# Matching a target maximum zone-centre phonon frequency without LO shift within crystals of four elements

The question here is which of 12 crystals of four elements has a maximum zone-centre phonon frequency without LO shift of 769 cm⁻¹, within 20 cm⁻¹. We calculate the maximum zone-centre phonon frequency without LO shift for one candidate at a time with SevenNet-l3i5+D3(BJ) in SevenNet.

The table below lists the mean nearest-neighbour distance for each candidate, as found in earlier calculations.

```
candidate,structure,mean nearest-neighbour distance (Å)
LaTaPb2O6,R-3,2.163
Hf2NiPtGe2,P-4m2,2.546
AlGaIn6N8,Pm,2.064
AlIn3Sb2P2,R3m,2.612
YScTa2O8,C2,1.962
YSc2In2N5,C2/m,2.270
Na2Sr2CS,P-6,2.775
AlInCu2O4,P-3m1,1.901
GaIn3Se3S,P3m1,2.581
BaGe2SnO7,Imma,1.988
Sr2SnPbF8,P4mm,2.307
GaInSeS,P-6m2,2.495
```

The choice is guided by a trend seen in earlier results for crystals of four elements: the ones with a larger mean nearest-neighbour distance mostly have a lower maximum zone-centre phonon frequency without LO shift.

The first candidate, GaInSeS, gives 289 cm⁻¹.

Since that falls short, we go for a smaller mean nearest-neighbour distance. AlInCu2O4, with a mean nearest-neighbour distance of 1.901 Å, gives 763 cm⁻¹.

The result falls inside the tolerance, so this crystal is the one we were after.